### Finding the strain along [001] under uniaxial stress at which Mn2Fe2Ni5Pt (P4mm) attains a target mean nearest-neighbour distance

This section determines the strain along [001] under uniaxial stress at which Mn2Fe2Ni5Pt (P4mm) has a mean nearest-neighbour distance of 2.5309 Å, to within 0.0004 Å, using PBE calculations in the unnamed code. Only a fixed set of settings could be run, namely -1, -0.5, 0, +0.5 and +1 %.

A first run at +1 % resulted in 2.5367 Å. It is known that stretching a crystal usually moves its atoms apart. Because the current value was too high, this pointed to 0 % as the next setting, and the run there gave 2.5321 Å. The direction was correct, the distance not. At -0.5 %, further along, the result was 2.5299 Å. This search found no suitable setting. For the neighbouring settings -0.5 % and 0 %, the results lie on either side of 2.5309 Å, each outside the tolerance. I take -0.5 %, at 2.5299 Å, as the closest, and linear interpolation suggests about -0.27 %.